The target is an electron affinity of 5.2 eV, with a tolerance of 0.1 eV. There are 12 sheets that contain selenium to choose from. Each electron affinity comes from an r2SCAN+D3(BJ) calculation in GPAW.

The table below lists the band gap of each candidate. These values come from earlier calculations.

```
candidate	form	band gap (eV)
AlSe	3 layers	1.70
WMoSe4	single layer	1.59
HfTeSe	parallel, Se over Se	0.15
Ga3In3Se4S2	2 layers	1.71
Mo2TeSe2S	2 layers	1.33
Hf4TiSe10	2 layers	0.39
ZrSe3	single layer	0.87
ZrHfSe4	2 layers	0.80
Hf3SeS5	single layer	1.51
ZrHf2Se4S2	single layer	1.09
NbSeSBr2	2 layers	1.35
PtSe2	3 layers	0.37
```

For sheets that contain selenium, earlier data link band gap and electron affinity in opposite directions. A larger band gap mostly comes with a smaller electron affinity. The search follows this link.

The first crystal tried is ZrSe3, with an electron affinity of 4.8 eV. This is too low. So a crystal with a smaller band gap is next: Hf4TiSe10, with 0.39 eV. It gives 5.4 eV. The value exceeds the target. The search moves to a larger band gap. ZrHfSe4 has 0.80 eV and gives 5.1 eV. This crystal meets the target. No further candidates were checked.